**Worked exercise: searching crystals that contain iodine for a given formation energy**

There are 12 candidates, all of them crystals that contain iodine. We want one with a formation energy of -1.4915 eV/atom, accurate to 0.0500 eV/atom. The calculations use PET-OMAD-S, run in UPET 0.3.1. For each candidate, the mean nearest-neighbour distance is known from earlier work. We list them here.

```
candidate,mean nearest-neighbour distance (Å)
CsKAgBiI4Br2 (I-4m2),3.09
Sr2PI (R-3m),3.11
AgAuHg2Te2I2 (Pmc2_1),2.71
Pb4IBr7 (Cm),3.02
K3LiI4 (Pm-3m),3.41
Cu2IN (I-4m2),2.03
CsRbZrI3Br3 (C2),2.92
BaCaAsI (Pmm2),2.96
Rb2SnI6 (Fm-3m),3.13
AgHgI2 (P3m1),2.86
Li4AsI (I4/mmm),2.80
La2Al2I (P6_3/mmc),2.96
```

For crystals that contain iodine, earlier results link the mean nearest-neighbour distance to the formation energy. A larger mean nearest-neighbour distance mostly comes with a lower formation energy. The search follows this trend. The search begins with AgHgI2, which gives -0.1522 eV/atom. The last result lies above the target. We pick K3LiI4, since its mean nearest-neighbour distance of 3.41 Å is larger. Its result is -1.4603 eV/atom. The value matches the target within the tolerance. This crystal is the one sought, found after two runs.